### Finding a crystal with a wanted minimum direct gap among crystals that contain tellurium

We searched 9 crystals that contain tellurium for a minimum direct gap of 0.69 eV within 0.10 eV, calculating one candidate at a time with HSE06 in VASP. The mean atomic mass is already known for all candidates:

```
candidate     structure  mean atomic mass (u)
ZnBeTe2           I-42d                    82
BaSrTe2            R-3m                   120
GaAuTe2           I-42d                   130
CaTe        zinc blende                    84
Li3NbTe3Se          R3m                    72
CdTe        zinc blende                   120
Ge4Te3Se             Pm                    94
GaAgTe2           P-4m2                   108
Al2TeSe2             P1                    68
```

Among crystals that contain tellurium, a higher mean atomic mass has mostly gone with a smaller minimum direct gap in earlier results. The choice follows this. First up is Li3NbTe3Se: 2.72 eV. Above the target, hence GaAgTe2 next, whose mean atomic mass of 108 u is higher. Result: 0.53 eV. Below the target, hence Ge4Te3Se next, whose mean atomic mass of 94 u is lower. Result: 0.66 eV. This lies close enough to the target of 0.69 eV, which makes this crystal the answer.